### Searching crystals of space group R3m for a target effective electron mass

The aim is to find which of 10 crystals of space group R3m has an effective electron mass of 0.135 mₑ to within 0.009 mₑ. Candidates are taken one at a time and calculated with PBEsol in SIESTA.

The candidates and their minimum direct gap, as known from earlier calculations, are these:

| candidate | minimum direct gap (eV) |
|---|---|
| Mg5Te4S | 1.857 |
| Mg3Cd2Te2Se3 | 0.640 |
| Si4Ge | 1.175 |
| GaInGeO4 | 1.479 |
| ScAlCdO4 | 1.729 |
| ScInO3 | 2.110 |
| Mg2Cd3SeS4 | 1.679 |
| Zn5Se2S3 | 1.562 |
| AlGaSbAs | 0.427 |
| Ga5As4P | 0.586 |

In crystals of space group R3m, as earlier results show, the effective electron mass is mostly larger when the minimum direct gap is larger. This served as our guide in the search.

1. The search begins with ScInO3. Its effective electron mass is 0.285 mₑ.
2. To bring the value down, we take Si4Ge, which has a smaller minimum direct gap (1.175 eV). This gives 0.268 mₑ.
3. Since the value is too high, the next choice is AlGaSbAs, with a smaller minimum direct gap of 0.427 eV. Its result is 0.070 mₑ.
4. The next candidate is chosen with a straight line through the last two results, which meets the target at a minimum direct gap of about 0.673 eV. This is closest to Mg3Cd2Te2Se3 (0.640 eV), which gives 0.129 mₑ.

This crystal therefore meets the requirement, which completes the search after four runs.